A maximum zone-centre vibration frequency of 417.9 cm⁻¹, within 1.0 cm⁻¹, was sought for ZrSiS (P4/nmm) by varying the share of Zr replaced by Hf. All runs were performed with PET-OMat-S+D3(BJ) in UPET. No settings other than 0, 25, 50, 75 and 100 % can be used in the calculations.

A first run was made at 75 % and gave 413.1 cm⁻¹.

As the value was too low and the direction of change was not yet known, a second run was made at 100 %. It gave 417.6 cm⁻¹.

This result is within the tolerance, so the search was concluded.